The strain normal to the plane of TaW3S8 (Cm) should reach −0.5 %, within 0.1 %. The biaxial strain in the (100) plane needed for this is found from LDA calculations in SIESTA. Calculations are available only at the following settings: -2, -1, +1 and +2 %.

A first run is made at +2 %. It gives −1.0 %. The result is too low, and because a crystal that is stretched in a plane usually gets thinner across it, the next setting is −1 %. It yields 0.5 %. Drawing a straight line through the last two results puts the target near +1.0 %. At +1 %, the nearest setting, the value is −0.5 %. The value falls inside the tolerance around the target, −0.5 %, and the search ends.